# Searching crystals of space group F-43m for a given formation energy

Which of 10 crystals of space group F-43m has a formation energy of −0.5028 eV/atom, within 0.0600 eV/atom? The formation energy is calculated for one candidate at a time, with PBEsol in GPAW.

Below, the mean nearest-neighbour distance of each candidate is given as found in earlier calculations.

```
candidate,mean nearest-neighbour distance (Å)
Sc4MnZnSe8,2.521
YTaMo4,2.813
MgZnAgSi,2.774
Zn2HgPb,3.025
CaLiPb2,3.295
InCuAgAu,2.780
ScHfNi4,2.549
CaTiSnPbO6,2.121
GeSnO4,1.768
CaLiAlAg,2.929
```

Earlier results indicate that, for crystals of space group F-43m, the formation energy is mostly higher where the mean nearest-neighbour distance is larger. The choice of candidates follows this pattern.

For Sc4MnZnSe8, the first candidate, the calculated formation energy is −1.3505 eV/atom. Too low. A larger mean nearest-neighbour distance should help, so CaLiAlAg (2.929 Å) comes next and yields −0.1641 eV/atom. A linear estimate based on the last two results points to a mean nearest-neighbour distance of about 2.813 Å, and YTaMo4, the nearest remaining candidate at 2.813 Å, yields 0.0868 eV/atom. Against expectation, YTaMo4 gives a value further from the target, so the mean nearest-neighbour distance is only part of the picture. The search continues. Since the value is too high, we turn to ScHfNi4, with a smaller mean nearest-neighbour distance of 2.549 Å. The result is −0.5230 eV/atom. With this result, the search has found its crystal after four runs.